This search finds the biaxial strain in the (0001) plane that gives Si2GeC (P3m1) a strain normal to the plane of -0.65 %, within 0.08 %. Each run is a PET-OMat-S calculation in UPET. No setting other than -1, -0.5, +0.5 and +1 % can be run.

At +0.5 %, the first run yields -0.33 %. The current value is too high, and a crystal that is stretched in a plane usually gets thinner across it. This points to +1 % as the next setting. It gives -0.65 %. The value falls within the tolerance, and no further runs are needed.